## In-plane stress of MnO2 (P4_2nm) as a function of biaxial strain in the (001) plane

Sought: the biaxial strain in the (001) plane that gives MnO2 (P4_2nm) an in-plane stress of −3.7 GPa, within 0.7 GPa. All runs were made with PET-OMat-S+D3(BJ) in UPET 0.3.1. No settings other than -2, -1, +1 and +2 % were considered in the calculations.

The first run, at −2 %, gives −7.6 GPa. The next run used +1 %, which gave 3.4 GPa. This setting was chosen on the side indicated by physics, since more stretching needs more tensile stress and the preceding value was too low.

A linear estimate through the last two results gives about −0.9 %. The closest available setting, −1 %, is used next and yields −3.7 GPa. The deviation from the target is within the tolerance. The search was therefore closed.